We search 12 crystals of space group I4/mmm for one whose minimum direct gap equals 1.803 eV within 0.100 eV. Each candidate in turn gets a calculation with HSE06 in VASP. We use crystal structures that r2SCAN relaxed beforehand. The following table shows the mean atomic mass, known in advance for every candidate.

| candidate | mean atomic mass (u) |
|---|---|
| Cs5Sr2Bi3 | 146.7 |
| Ca4Bi2O | 84.9 |
| Ba3PdO4 | 72.8 |
| SnPb2Se3 | 128.3 |
| CaC2 | 21.4 |
| Sr3Ga2O6 | 45.3 |
| BaTa2Bi2O9 | 75.8 |
| Ba3In2O6 | 67.1 |
| K5Cd2As3 | 64.5 |
| Y2MgO4 | 38.0 |
| Bi2TeO2 | 115.5 |
| SrCaSb | 83.2 |

Earlier results for crystals of space group I4/mmm show that those with a higher mean atomic mass mostly have a smaller minimum direct gap, and this guides the choice of the next candidate.

1. A first calculation for Ba3In2O6 yields 2.818 eV.
2. A higher mean atomic mass should bring the value down, so we try Ca4Bi2O (84.9 u) and find 1.772 eV.

So the search ends here, with the crystal it looks for.